Runs with rev-vdW-DF2 in Quantum ESPRESSO are used to pin down the pressure at which the lattice parameter a of ScGe2SbTe5 (P3m1) equals 4.160 Å, to within 0.003 Å. Only 0, 0.5, 1 and 2 GPa are on offer as run settings.

At 0 GPa the calculation returns 4.215 Å. Because pressure usually shortens the lattice parameters, and the current value is too high, 1 GPa is the setting to try next. It gives 4.186 Å. A straight line through the last two runs reaches the target at about 1.90 GPa. The nearest setting available is 2 GPa, which gives 4.158 Å. This meets the target of 4.160 Å to within the tolerance, and the search ends.

Summary of the runs, in chronological order:

```
pressure (GPa)  a (Å)
0               4.215
1               4.186
2               4.158
```